### A target minimum direct gap among crystals of space group P3m1 that contain oxygen

This section looks for a crystal among 10 crystals of space group P3m1 that contain oxygen whose minimum direct gap is 4.103 eV, give or take 0.100 eV. Candidates are calculated one by one with LDA in GPAW. Before these calculations, all structures were relaxed with r2SCAN. For guidance, the table below gives the known mean atomic mass of every candidate.

```
candidate,mean atomic mass (u)
Si2GeSnO8,31
TiSi2GeO8,25
HfSi2GeO8,36
TiSi3O8,22
HfSi3O8,33
MgZn3O4,36
ZrSi2GeO8,29
MgCd2O3,50
Si3CO8,19
LaLuO3,72
```

The choice is guided by earlier results for crystals of space group P3m1 that contain oxygen: those whose mean atomic mass is higher mostly have a minimum direct gap that is smaller.

Starting with TiSi2GeO8, the calculation gives 4.533 eV. Too high, so a higher mean atomic mass is called for. The next choice is ZrSi2GeO8, at 29 u, and it yields 4.162 eV. This crystal fits the target of 4.103 eV, which ends the search.